Calculations with PBE in VASP 6.6.1 were used to find at which biaxial strain in the (0001) plane the volume per atom of Al2GaN3 (P3m1) came to 10.93 Å³, within 0.01 Å³. Only -0.5, 0, +0.5 and +1 % were available as settings for the runs.

The first run, at +1 %, gave 11.17 Å³. At this point the result was too high. It is known that stretching a crystal usually gives it more volume, so the search moved to 0 %. This gave 11.01 Å³. A linear estimate from the last two runs put the target at about −0.50 %, so the next run was at −0.5 %, the closest setting available. It gave 10.92 Å³. Since this lay within the tolerance, the search was complete.

The runs described above are collected in the table below, in the order in which they were performed.

```
strain (%)	volume per atom (Å³)
1	11.17
0	11.01
-0.5	10.92
```